## Finding the thickness of a film with (11-20) faces that gives ZnHgTeSe (P3m1) the wanted electron affinity

Task: find the thickness of a film with (11-20) faces at which the electron affinity of ZnHgTeSe (P3m1) reaches 4.369 eV, within 0.020 eV. We answer this with r2SCAN calculations in GPAW. You can run the calculation at 6.5, 8.6, 10.8 and 12.9 Å, but at no other setting.

Run 1 is at 12.9 Å. We get 4.500 eV.

The first run used the setting at one end of the range, and its value is too high. Only settings on one side are left. The next run uses 10.8 Å. It gives 4.377 eV.

This lies within the tolerance. The search took two runs.